Finding the biaxial strain in the (10-10) plane at which MoSiC2 (P3m1) reaches a target density

This section determines which biaxial strain in the (10-10) plane brings the density of MoSiC2 (P3m1) to 5.188 g/cm³ within 0.010 g/cm³, using PBEsol in CP2K. Calculations are available only at 0, +1, +2 and +3 %.

At +1 %, the starting point, the value is 5.258 g/cm³.

So far the value is too high. It is known that stretching a crystal usually lowers its density. The next run accordingly used +3 % and obtained 5.119 g/cm³.

A linear estimate from the last two runs places the target near +2.0 %. The closest setting that can be used is +2 %, and it yields 5.189 g/cm³.

The value falls within the tolerance, which ends the search after three runs.